At which pressure does the minimum optical phonon frequency of LaC2 (I4/mmm) reach 200.0 cm⁻¹, to within 2.0 cm⁻¹? We answer this with SevenNet-0 calculations in SevenNet. Only the settings 0, 2, 4, 6 and 8 GPa are available for runs.

We start at 0 GPa and obtain 184.6 cm⁻¹. An extreme setting was used first, and the result was too low. The remaining candidates all lie on one side of it. Next is 2 GPa, with a result of 192.8 cm⁻¹. From the last two runs, a linear estimate places the target at about 3.8 GPa. At 4 GPa, the nearest available setting, we obtain 200.8 cm⁻¹. That is close enough to the target of 200.0 cm⁻¹, and the search stops.